Search among crystals of space group R3m for a target electronic permittivity

The task is to find which of 17 crystals of space group R3m has an electronic permittivity of 6.30, to within 0.20. The electronic permittivity is calculated for one candidate at a time with PBE in VASP 6.6.1.

Values of band gap from earlier calculations are available for all candidates and are given here.

| candidate | band gap (eV) |
|---|---|
| Tl3SbO3 | 1.25 |
| BaTi2PbO6 | 2.61 |
| ScAlO3 | 3.98 |
| ZrHfPb2O6 | 3.07 |
| MgHfTiPbO6 | 2.70 |
| CaTiO3 | 2.40 |
| SrTiO3 | 2.12 |
| RbScPBr | 2.10 |
| GaAlN2 | 2.52 |
| Al7As5P2 | 1.42 |
| RbBrO3 | 4.03 |
| BaSrSO | 2.22 |
| Sc2AlGaN4 | 0.74 |
| MgTiO3 | 2.27 |
| RbTaO3 | 2.51 |
| CsScPBr | 1.80 |
| BaTiO3 | 2.57 |

Past results for crystals of space group R3m suggest that a larger band gap mostly means a lower electronic permittivity, and this is used to guide the search.

First candidate: Sc2AlGaN4, giving an electronic permittivity of 9.09.

The value exceeds the target. We therefore moved to MgTiO3, whose band gap is larger at 2.27 eV, and obtained 4.94.

The last two results, joined by a straight line, point to a band gap of about 1.77 eV. CsScPBr, with 1.80 eV, is the closest remaining candidate and gives 6.15.

This crystal meets the requirement, and no further candidates need checking.